The target is a maximum zone-centre phonon frequency without LO shift of 280.88 cm⁻¹ for FeTe2 (Pnnm), with a tolerance of 1.00 cm⁻¹. The setting to be varied is the strain along [010] under uniaxial stress. All runs use PBE in the unnamed plane-wave code. The choice of setting is limited. A run can be made at -3, -2, -1 and 0 % only.

The first run, at −2 %, gives 272.25 cm⁻¹.

The value is too low, but one run gives no direction. A further run at −1 % is needed. It yields 265.23 cm⁻¹.

A straight line through the last two runs reaches the target at about −3.2 %. The nearest available setting is −3 %. It gives 280.99 cm⁻¹.

This is within the tolerance. No further run is needed.